## A search by density among crystals of two elements

Question: which of 12 crystals of two elements has a density of 4.033 g/cm³, within 0.300 g/cm³? The density is calculated with PBEsol+D4 in GPAW 26.7.0, one candidate at a time. Known beforehand: the mean atomic mass of every candidate.

| candidate | mean atomic mass (u) |
|---|---|
| AlPt (CsCl type) | 111.0 |
| InRh (CsCl type) | 108.9 |
| CuCl2 (P4/mmm) | 44.8 |
| FeSi2 (P4/mmm) | 37.3 |
| ZrS2 (CdI2 type) | 51.8 |
| PbO (P4/nmm) | 111.6 |
| CuO (Cccm) | 39.8 |
| Ti3Nb (Cu3Au type) | 59.1 |
| Al3Cu (P4/mmm) | 36.1 |
| TiW (Cmmm) | 115.9 |
| TiSi (Cmmm) | 38.0 |
| RbAu (CsCl type) | 141.2 |

For crystals of two elements, a higher mean atomic mass mostly goes with a higher density. We use this to pick the next candidate.

The search begins with TiSi, whose density is 4.537 g/cm³. The last result is too high. So a crystal with a lower mean atomic mass is next: Al3Cu, with 36.1 u. It gives 4.151 g/cm³. The tolerance is met, so this is the crystal we wanted.